Which of the films with (100) faces has the wanted net spin moment per atom

Which of 12 films with (100) faces has a net spin moment per atom of 1.767 μB, within 0.080 μB? The net spin moment per atom is calculated with WC in SIESTA, one candidate at a time. The crystal structures had been relaxed with PBEsol before these calculations. The table below lists the density of states near the Fermi level of each candidate, taken from earlier calculations.

```
candidate       crystal structure                    film  DOS within 0.2 eV of the Fermi level (states/eV per atom)
MnFeNi(100)                  I4mm                   3.6 Å                                                       1.17
V5S2O8(100)                     –  11 Å, S at the surface                                                       0.44
Co2C(100)                    Pnnm                   4.3 Å                                                       1.23
Fe3NiP2(100)               Pmn2_1                   5.3 Å                                                       0.93
MnGaNi2(100)               I4/mmm                   3.7 Å                                                       0.59
FeCo2Ni(100)                I-4m2                   7.0 Å                                                       1.09
VO2(100)                        –  11 Å, O at the surface                                                       0.43
LaMnRuSi2(100)              I-4m2                   8.1 Å                                                       0.62
HfVO4(100)                P-42_1m                   4.7 Å                                                       0.45
Mn2Fe2Co(100)                C2/m                  11.5 Å                                                       1.18
Mn2As(100)                 P4/nmm                   8.9 Å                                                       0.74
TiVO4(100)                P-42_1m                   4.6 Å                                                       0.36
```

For films with (100) faces, earlier results indicate that the net spin moment per atom is mostly larger where the density of states near the Fermi level is higher, which informs the choice of candidate.

For the first candidate, MnFeNi(100), the result is 2.285 μB. Since the result is too high, Fe3NiP2(100) is chosen for its lower density of states near the Fermi level (0.93 states/eV per atom). It gives 0.885 μB. Drawing a straight line through the last two results points to a density of states near the Fermi level of about 1.08 states/eV per atom. FeCo2Ni(100), with 1.09 states/eV per atom, is nearest among those left and gives 1.731 μB. The target of 1.767 μB is met by FeCo2Ni(100), with 1.731 μB, after three runs.